In this example we search for a value of the biaxial strain in the (001) plane. At that value, the density of PdPtIr2Si4 (Pm) should be 11.580 g/cm³, give or take 0.030 g/cm³. We use PBEsol in VASP 6.6.1 for every run. Only the following settings can be chosen for a run: -3.6, -2.4, -1.2 and 0 %.

Our starting point is -3.6 %. There the calculation gives 11.975 g/cm³. The current value is too high. Here the physics helps, since stretching a crystal usually lowers its density. The next setting is therefore -1.2 %. It gives 11.665 g/cm³.

Let us use a straight line through the last two results. It suggests about -0.5 %. The closest setting we can run is 0 %. The result there is 11.512 g/cm³. We are left with two neighbouring settings, -1.2 % and 0 %. Their results enclose the target, 11.580 g/cm³. Still, neither is close enough. The best we have is 0 %, which gives 11.512 g/cm³. A linear estimate puts the target at about -0.5 %.